**Change in volume per atom of Ti8C5 (R-3m) as a function of pressure**

Target: a change in volume per atom of −3.302 % ± 0.200 % for Ti8C5 (R-3m), by adjusting the pressure. Calculations: GFN1-xTB, tblite 0.8.0. Settings available for runs: 4, 8, 12 and 16 GPa. Intermediate values are not covered.

The search begins at 4 GPa, with a result of −1.725 %.

12 GPa is tried next and gives −4.791 %. It was the only direction left, because the first run used an extreme setting and its value was too high.

From a linear estimate the target lies at about 8.1 GPa. Running at the nearest setting, 8 GPa, yields −3.316 %.

This meets the target of −3.302 % within tolerance, and the search ends after three runs in total.